This search looked among 11 crystals of space group P-31m that contain oxygen for one with an elastic constant C13 of 67.9 GPa, within 1.0 GPa. Candidates were calculated one after another using PBEsol in VASP 6.6.1.

Before the search, the mean nearest-neighbour distance of each candidate was already known from earlier calculations:

```
candidate  mean nearest-neighbour distance (Å)
GeSb2O6                                  2.048
SrSb2O6                                  2.066
LiGaPb2O6                                2.059
PdAs2O6                                  1.896
CdAs2O6                                  1.902
PbSb2O6                                  2.070
HgAs2O6                                  1.911
PbAs2O6                                  1.932
CdP2O6                                   1.774
GaSiO3                                   1.809
BaSb2O6                                  2.085
```

For crystals of space group P-31m that contain oxygen, earlier results indicated that the elastic constant C13 is mostly lower where the mean nearest-neighbour distance is larger. This was used to pick candidates.

The search began with PdAs2O6, whose elastic constant C13 came out as 99.0 GPa.

This was too high, so a crystal with a larger mean nearest-neighbour distance came next: BaSb2O6, with a mean nearest-neighbour distance of 2.085 Å. It gave 50.9 GPa.

A linear estimate from the last two results placed the target near a mean nearest-neighbour distance of 2.018 Å. The closest remaining candidate was GeSb2O6, at 2.048 Å, which gave 64.1 GPa.

The value fell short of the target, so the search moved to a smaller mean nearest-neighbour distance, taking PbAs2O6 (1.932 Å). It gave 67.2 GPa.

This was the crystal that had been looked for, and the search ended after four runs.